The aim is to find the share of Ga replaced by In that brings the volume per atom of GaAlSb2 (P-4m2) to 29.94 Å³, within 0.10 Å³. We answer this with PET-OMat-S+D3(BJ) in UPET 0.3.1. The available settings are limited to 0, 33.3, 66.7 and 100 %.

A first run at 0 % gives a value of 28.99 Å³. Since the first run starts from the edge of the range and gives too low a value, the search can only move one way. The run with 66.7 % follows and gives 30.89 Å³. The last two runs define a straight line that meets the target at about 33 %. We therefore calculate at 33.3 %, the nearest option, which gives 29.91 Å³. This value is within the tolerance, which ends the search.